**Screening crystals of three elements by density**

Our aim was to identify, among 11 crystals of three elements, a crystal with a density of 4.6 g/cm³ to within 0.2 g/cm³. Each candidate's density was calculated in turn with rev-vdW-DF2 in VASP.

The following table lists the candidates together with their mean atomic mass, known in advance.

| candidate | structure | mean atomic mass (u) |
|---|---|---|
| SiSn3C2 | P3m1 | 68.04 |
| Sn2NF | Pmn2_1 | 67.61 |
| Re2TeS3 | Pmn2_1 | 99.37 |
| ZrSi3C4 | Pmm2 | 27.94 |
| HfPdS4 | P2/m | 68.86 |
| B3SbN2 | P31m | 30.37 |
| InP2N3 | P6/mmm | 36.46 |
| Mo2TeSe3 | P3m1 | 92.74 |
| W4TeS7 | R3m | 90.62 |
| Cu2SeBr2 | Pmmm | 73.17 |
| Ge4Se3S | Pmm2 | 69.94 |

The selection was guided by the trend seen earlier for crystals of three elements, in which a higher mean atomic mass mostly comes with a higher density.

1. The first candidate was Sn2NF, whose density came out as 6.0 g/cm³.
2. The result was too high. We therefore chose a candidate with a lower mean atomic mass, InP2N3 with 36.46 u, and obtained 4.6 g/cm³.

The search therefore stopped with this crystal as the one being looked for.